**Finding the right biaxial strain in the (0001) plane for a chosen volume per atom in HfTiPtSe6 (P3m1)**

Calculations with PBE+D3(BJ), run in VASP, are used here to find the biaxial strain in the (0001) plane that brings the volume per atom of HfTiPtSe6 (P3m1) to 21.87 Å³ within 0.06 Å³. The calculations can only be run at a fixed set of settings: 0, +1.5, +3 and +4.5 %.

A first calculation is made at +3 %. It returns 22.68 Å³. The result so far is too high, and physics points the way: stretching a crystal usually gives it more volume. Moving accordingly to +1.5 % gives 22.27 Å³. Drawing a straight line through the last two results points to roughly 0.0 %. The closest setting on offer, 0 %, yields 21.85 Å³. Close enough: the search is complete.

Laid out in order, the runs described above look like this.

```
strain (%)	volume per atom (Å³)
3	22.68
1.5	22.27
0	21.85
```